MoSeS (P-3m1): the strain along [11-20] under uniaxial stress that gives a chosen band gap

This section asks which strain along [11-20] under uniaxial stress gives MoSeS (P-3m1) a band gap of 0.70 eV, within 0.01 eV, and answers it with r2SCAN+D3(BJ) calculations in GPAW 26.7.0. Calculations can be done at -1.5, -1, -0.5 and 0 % and at no other setting.

The first run, at -1.5 %, gives 0.75 eV. A value that is too high at the outermost setting leaves a single direction open. The search therefore continues with -0.5 % and obtains 0.67 eV. A straight line through the last two runs reaches the target at about -0.87 %. The nearest setting available is -1 %, which gives 0.71 eV. With this value the target of 0.70 eV is met, and no further run is needed.